Here the density of PbTe (rock salt) should come out at 8.623 g/cm³, within 0.010 g/cm³. The unknown is the strain along [001] under uniaxial stress. We search for it with LDA runs in VASP. Bear in mind that the runs are limited to -1.2, 0, +1.2 and +2.4 %.

We start at 0 %. The result is 8.530 g/cm³.

So far the value is too low. Since stretching a crystal usually lowers its density, the search moves to −1.2 %. The result is 8.629 g/cm³.

This meets the target of 8.623 g/cm³. We stop here.

Between the runs, interpolation gives about −1.13 % for exactly 8.623 g/cm³.